**The strain normal to the plane of ZrSi2Ge2SnN8 (Pm) as a function of biaxial strain in the (010) plane**

The aim was to find the biaxial strain in the (010) plane at which ZrSi2Ge2SnN8 (Pm) has a strain normal to the plane of 1.35 %, to within 0.10 %, using PBE calculations in the unnamed code. Calculations are available only at -3, -1.5, +1.5 and +3 %, so the answer is limited to these settings.

At +1.5 %, the starting point, the result is −0.66 %. The value so far is too low, and since a crystal that is stretched in a plane usually gets thinner across it, the next run moved to −3 %, which gave 1.29 %. The result falls within the tolerance, so no further runs are needed. In total the search took two runs.